Target: Young's modulus of 230 GPa, tolerance 10 GPa. Candidates: 13 crystals with the rock-salt structure. Method: rVV10. Program: the unnamed code. Calculations are made one candidate at a time.

Table: volume per atom of each candidate, taken from earlier calculations.

| candidate | volume per atom (Å³) |
|---|---|
| GeS | 20.888 |
| SnS | 25.552 |
| TiN | 9.765 |
| MgO | 9.612 |
| ThC | 19.605 |
| GeSe | 23.604 |
| GeTe | 28.284 |
| BN | 5.490 |
| PbS | 27.408 |
| ThN | 17.744 |
| ThS | 24.041 |
| NiO | 9.562 |
| SnO | 17.037 |

In earlier results for crystals with the rock-salt structure, crystals with a larger volume per atom mostly had a lower Young's modulus, and this is used to direct the search. For TiN, the first crystal calculated, the Young's modulus comes out as 441 GPa. To lower the result, ThC is chosen, whose volume per atom is larger (19.605 Å³). Its value is 184 GPa. From a linear estimate, the target corresponds to a volume per atom near 17.844 Å³. ThN, with 17.744 Å³, is the nearest remaining choice and gives 224 GPa. This is the crystal that was looked for. No further candidates are examined.